# Choosing the strain along [100] under uniaxial stress that gives Zr4V4ReW3 (C2/m) a target uniaxial stress

The strain along [100] under uniaxial stress is varied until the uniaxial stress of Zr4V4ReW3 (C2/m) lies within 0.300 GPa of 2.138 GPa. The uniaxial stress is obtained with PBE in VASP 6.6.1. Only the settings -2, -1, +1 and +2 % are available for calculation.

Run 1 is at +1 % and gives 1.410 GPa. The last result was too low. The relevant physical fact is that more stretching needs more tensile stress. Accordingly, +2 % was chosen next. This run gave 2.805 GPa. The search stops at the neighbouring settings +1 % and +2 %. The target of 2.138 GPa lies between the two results. Neither of them is within the tolerance. We report +2 % as the closest, with 2.805 GPa. A straight-line estimate between the two gives about +1.5 %.